### Searching crystals that contain carbon for the desired density

Among 9 crystals that contain carbon, the one with a density of 1.6 g/cm³, within 0.2 g/cm³, was sought by calculating one candidate after another with MACE-MPA-0+D3(BJ) in MACE.

The candidates are listed below together with their mean atomic mass, known in advance.

```
candidate          mean atomic mass (u)
Na3LiC2O6 (Cm)                       16
NbInC2 (P6_3mc)                      58
SiC (R3m)                            20
SeC2S2N2 (Pnma)                      28
SnC (zinc blende)                    65
NaLi3C4 (Pmm2)                       11
Na3AgC2O6 (P-6m2)                    25
Al2CS (P3m1)                         25
MgCO3 (R-3c)                         17
```

Since earlier results for crystals that contain carbon mostly pair a higher mean atomic mass with a higher density, candidates were chosen with this in mind. The first candidate is SiC, whose density comes out as 3.2 g/cm³. Since the result lies above the target, the next candidate has a lower mean atomic mass. It is NaLi3C4, at 11 u, and it gives 1.5 g/cm³. This is the crystal that was sought, and the search ends here.